**Searching films that contain nitrogen for a chosen ionisation energy**

The question is which of 13 films that contain nitrogen has an ionisation energy of 2.875 eV, within 0.100 eV. We calculate the ionisation energy one candidate at a time, with r2SCAN+D3(BJ)-ATM in the unnamed code.

Earlier calculations give the band gap of each candidate, as listed below.

| candidate | crystal structure | film | band gap (eV) |
|---|---|---|---|
| ZnAlNO(100) | Pca2_1 | 8.2 Å | 2.2 |
| NbN(110) | I4_1md | 17.5 Å | 0.4 |
| YSc4InN6(110) | – | 9 Å, In at the surface | 0.9 |
| ScAlN2(110) | P4/mmm | 6.4 Å | 1.7 |
| Sc3AlN4(11-20) | R-3m | 7.7 Å | 0.6 |
| Hf2CN4(10-11) | P-3m1 | 14.2 Å | 3.0 |
| YSc2N3(110) | – | 9 Å, Y at the surface | 0.4 |
| CsCSN(100) | Pnma | 12.3 Å | 4.9 |
| Sc4InN5(110) | I4/mmm | 4.5 Å | 1.5 |
| Al2GaInN4(100) | I-4 | 11.4 Å | 0.6 |
| Ca2NCl(11-20) | R-3m | 7.2 Å | 1.5 |
| InN(10-10) | wurtzite | 15.3 Å | 0.3 |
| HC2N3(110) | Cmc2_1 | 11.6 Å | 3.4 |

Among films that contain nitrogen, a larger band gap has mostly gone with a higher ionisation energy in earlier results. We use this to decide which candidate to try.

First we calculate YSc4InN6(110) and obtain 4.239 eV.

Too high. The next candidate, NbN(110), has a smaller band gap of 0.4 eV and gives 2.855 eV.

This crystal satisfies the requirement, and we can stop after two runs.